The target is a lattice parameter a of 8.2280 Å (within 0.0400 Å) for Mg3BiAs (Cmme). Calculations with PBE in VASP 6.6.1 locate the required pressure. The accessible settings are limited to 0, 1, 2 and 4 GPa.

Starting from 0 GPa, the result is 8.4206 Å. At this stage the result is too high. It is known that pressure usually shortens the lattice parameters. The search therefore moves to 1 GPa, which yields 8.3058 Å. The linear estimate from the last two runs is about 1.7 GPa. At 2 GPa, nearest to it, the result is 8.2079 Å. This value is within the tolerance, and the search stops here after three runs.